Question for this entry: at which share of As replaced by Sb does the entropy at 298 K of InAs (zinc blende) come to 39.0 J/(K·mol of atoms) (within 0.3 J/(K·mol of atoms))? I answer it with PBEsol runs in VASP. My runs have to be done at one of 0, 25, 50, 75 and 100 %.

Starting at 100 %, I get 44.4 J/(K·mol of atoms).

My starting point was already at the end of the range, and the result there was too high. That leaves only one direction to go, so the next run was 50 %, which gave 42.0 J/(K·mol of atoms).

Right direction, not far enough. Next is 25 %, further on, which gives 40.6 J/(K·mol of atoms).

The last step went the right way but not far enough, so I went further, to 0 %. It gives 39.1 J/(K·mol of atoms).

Close enough to 39.0 J/(K·mol of atoms). Search done.